At which biaxial strain in its plane does the band gap of Sn2TeSe (single layer) come to 0.395 eV, within 0.020 eV? Calculations with PBEsol, run in GPAW 26.7.0, are used to settle this. Calculations are limited to a fixed set of settings, namely -1, 0, +1 and +2 %.

A first calculation at 0 % yields 0.515 eV.

This is too high, and a single run does not show which way the setting should move, so a second run follows at +2 %. It gives 0.697 eV.

A straight line through the last two runs reaches the target at about −1.3 %. The nearest available setting is −1 %, which gives 0.393 eV.

This result lies within the tolerance around the target of 0.395 eV, so the search stops here after three runs.